## Selecting from crystals that contain selenium by longitudinal speed of sound

Among 9 crystals that contain selenium, which one has a longitudinal speed of sound of 3.094 km/s, within 0.050 km/s? To answer this, we calculate the longitudinal speed of sound with MACE-MPA-0 in MACE, one candidate after another. Earlier calculations give the mean nearest-neighbour distance for every candidate. The following table lists them.

| candidate | structure | mean nearest-neighbour distance (Å) |
|---|---|---|
| SnPb6Se7 | I4/mmm | 3.0820 |
| ZnCd3Te2SeS | Pmm2 | 2.6096 |
| TaSeN | P2_1/c | 2.2283 |
| Ge3TeSeS | Cm | 2.5776 |
| IrRuSe4 | P2_1/c | 2.4916 |
| CdSnSeS | P4/mmm | 2.8641 |
| Cd2SeSO8 | Amm2 | 1.6955 |
| CuGeSbSe | R3m | 2.4743 |
| AlGaSe3 | Cc | 2.3941 |

Earlier results suggest a rule that holds for crystals that contain selenium. Where the mean nearest-neighbour distance is larger, the longitudinal speed of sound is mostly lower. We follow this rule in choosing candidates.

1. The starting candidate is Ge3TeSeS. The value obtained is 3.218 km/s.
2. This is too high. The next candidate should have a larger mean nearest-neighbour distance. We take ZnCd3Te2SeS, with a mean nearest-neighbour distance of 2.6096 Å. It gives 3.491 km/s.
3. Against expectation, ZnCd3Te2SeS moved away from the target. The mean nearest-neighbour distance is a useful guide, but not a complete one. We proceed. Since the result exceeds the target, the next candidate should have a larger mean nearest-neighbour distance. This is CdSnSeS (2.8641 Å), which gives 3.629 km/s.
4. The rule of thumb fails for CdSnSeS. Its result lies further from the target. So the mean nearest-neighbour distance is only a partial guide, and the search continues. To bring the value down, we pick a crystal with a larger mean nearest-neighbour distance, SnPb6Se7 at 3.0820 Å. It gives 3.090 km/s.

With this result the target is met. The search ends here.